Dependence of the lattice parameter a of TiO2 (P6_3/mmc) on share of Ti replaced by Ge

We sought the share of Ti replaced by Ge at which the lattice parameter a of TiO2 (P6_3/mmc) reaches 5.75 Å, within 0.01 Å, using LDA calculations in CP2K. The accessible settings are restricted to 0, 25, 50, 75 and 100 %.

The initial run at 0 % resulted in 5.85 Å. Starting at the limit of the range, the first run gave too high a value. The remaining settings all lie on one side of it. Of these, 25 % comes next. Its run gives 5.77 Å. The last step went the right way but not far enough, so the next run was at 75 %, further on. It gave 5.60 Å. The target falls between the values at 25 % and 75 %. A run at the intermediate setting 50 % gave 5.71 Å. The search ends without a suitable setting. The neighbouring settings 25 % and 50 % bracket the target of 5.75 Å. Both results lie outside the tolerance. The nearer result is 5.77 Å, obtained at 25 %. Linear interpolation places the target at about 33 %.